Finding the pressure that gives Rb2SeI3Cl3 (R3m) a target band gap

The task is to find the pressure at which Rb2SeI3Cl3 (R3m) has a band gap of 1.845 eV, to within 0.040 eV. The calculations use HSE06 in VASP 6.6.1. Before these calculations, the structures had been relaxed with PBEsol, which is not the method used for the values here. The available settings are 0, 2, 4 and 6 GPa, and no others can be used for a run.

The starting run at 0 GPa comes out at 2.168 eV. The first run used a setting at one end of the range, and its value came out too high. That leaves only settings on one side, so the next run uses 4 GPa, which gives 1.577 eV.

Fitting a straight line through the last two results gives about 2.2 GPa. The next run is at 2 GPa, as close as we can get, and it gives 1.817 eV. This is close enough to 1.845 eV, so the search is complete after three runs.